## Screening crystals of space group I-4 for a target transverse speed of sound

Which of 11 crystals of space group I-4 has a transverse speed of sound of 2.70 km/s, within 0.06 km/s? Runs with SevenNet-0 in SevenNet 0.13.0 test one candidate at a time.

Each candidate's mean atomic mass is already available:

```
candidate,mean atomic mass (u)
Sr2WTeO8,51
Zn4SiGeO8,35
Cd2SiGeAs4,78
Zn2GeSnAs4,78
MgGa2Se4,69
Hf2SiGeO8,49
MgCdSi2As4,62
LiPbBO4,41
La2NbVO8,46
Cd2SiGeP4,56
YTaGe2O8,45
```

The choice uses a trend seen before in crystals of space group I-4. Crystals of this kind with a higher mean atomic mass mostly have a lower transverse speed of sound. Start with Sr2WTeO8. The run gives 2.14 km/s. This is too low. The next choice is Zn4SiGeO8, whose mean atomic mass is lower, at 35 u. It gives 2.87 km/s. A straight line through the last two results puts the target at a mean atomic mass of about 39 u. Closest among those left is LiPbBO4 (41 u), which gives 2.18 km/s. Result: no match found. The target was 2.70 km/s. The search rule and the completed runs place the expected mean atomic mass between 35 u and 41 u. None of the remaining candidates falls in that interval. Closest value: 2.87 km/s, for Zn4SiGeO8.